For IrO2 (rutile), the biaxial strain in the (100) plane is sought at which the density amounts to 11.215 g/cm³, with a tolerance of 0.007 g/cm³. Calculations with MACE-MPA-0 in MACE 0.3.16 serve to find it. The settings open to calculation are restricted to -2.25, -1.5, -0.75 and 0 %.

A first calculation is made at 0 %, giving 11.171 g/cm³.

The value obtained so far is too low. Since stretching a crystal usually lowers its density, the next run is made at -0.75 %, which gives 11.214 g/cm³.

This is within the tolerance, and the search ends.